# The biaxial strain in the (0001) plane that brings K2NaCl3 (P-3m1) to the wanted mean nearest-neighbour distance

At what biaxial strain in the (0001) plane does K2NaCl3 (P-3m1) reach a mean nearest-neighbour distance of 3.0269 Å, to within 0.0030 Å? I run PBE calculations in Quantum ESPRESSO to answer that. I can run the calculations at -2.4, -1.2, 0, +1.2 and +2.4 % and at no other settings.

The first run, at 0 %, gives 3.0404 Å. So far the value comes out too high. I choose -1.2 % next because stretching a crystal usually moves its atoms apart, and it gives 3.0251 Å. This lies within the tolerance, so I stop the search. By interpolation between the runs, the value would be exactly 3.0269 Å at about -1.06 %.